# Screening crystals of four elements for a target effective electron mass

Among 10 crystals of four elements, we look for one with an effective electron mass of 0.74 mₑ, within 0.03 mₑ. The effective electron mass is calculated with PBEsol in the unnamed code for one candidate after another.

The band gap of each candidate is known from earlier calculations and is listed below.

| candidate | structure | band gap (eV) |
|---|---|---|
| YAlAsP | Pmm2 | 0.47 |
| Si4GeSnO12 | C2 | 3.69 |
| Ga4In2As3P3 | P1 | 0.58 |
| SrZrAl2O6 | P4/mmm | 1.74 |
| MgSc2GeO6 | P2_1/c | 4.41 |
| AlIn3AsP3 | Cm | 0.89 |
| BaAlGaO4 | P6_3 | 3.56 |
| SrCaGe2O6 | Pmma | 0.53 |
| LiMg2InS4 | I-42m | 2.65 |
| Ba3Zr2HfO9 | P-3m1 | 3.29 |

Earlier results for crystals of four elements show that those with a larger band gap mostly have a larger effective electron mass. We use this to guide the choice.

1. Starting with AlIn3AsP3, we obtain 0.07 mₑ.
2. We fall short of the target, so the next candidate is Ba3Zr2HfO9, with a larger band gap of 3.29 eV. Its result is 0.48 mₑ.
3. The result is below the target. We therefore try MgSc2GeO6, with a larger band gap of 4.41 eV, and obtain 1.56 mₑ.
4. Joining the last two results by a straight line, we expect the target at a band gap near 3.56 eV. The closest remaining candidate is BaAlGaO4 (3.56 eV), which gives 0.41 mₑ.
5. By a straight-line estimate, we want a band gap of about 3.80 eV. The remaining candidate closest to this is Si4GeSnO12, at 3.69 eV, and it gives 0.74 mₑ.

This is the crystal we were looking for, and the search ends here after five runs.